Target: a Debye temperature of 446 K, within 7 K. Candidates: 10 crystals of space group C2/m. Method: MACE-MPA-0 in MACE, one candidate per run.

Earlier calculations give the volume per atom of each candidate:

```
candidate  volume per atom (Å³)
ZnSnO2                     14.1
Zr5VN6                     11.8
Ta2Mo3                     16.7
Li3V2SbO6                  10.7
Cs2CuAgO2                  28.9
MgNb2O6                    13.0
Ba2RuSnO6                  14.6
NbO2                       14.0
TiTaAl2                    16.3
Co2Cu                      11.3
```

Among crystals of space group C2/m, those with a larger volume per atom mostly have a lower Debye temperature, according to earlier results. The search uses this trend.

First, NbO2: the Debye temperature is 399 K. Since the value is too low, we try Zr5VN6. Its volume per atom of 11.8 Å³ is smaller. The result is 611 K. By a straight line through the last two points, the target lies near a volume per atom of 13.5 Å³. We take MgNb2O6, with 13.0 Å³, and obtain 447 K. This crystal matches the target of 446 K. No further candidates are needed.